This section looks for the strain along [001] under uniaxial stress at which the density of Pt2Si (I4/mmm) comes to 14.586 g/cm³ (to within 0.004 g/cm³). The calculations use PBE in CP2K. The choice of settings is limited to 0, +0.5, +1 and +1.5 %, and no further values can be calculated.

The first run, at 0 %, gives 14.646 g/cm³. So far the result is too high. Given that stretching a crystal usually lowers its density, the setting on the side indicated is +1 %, and it yields 14.587 g/cm³. That is close enough to the target to count, and the search ends here.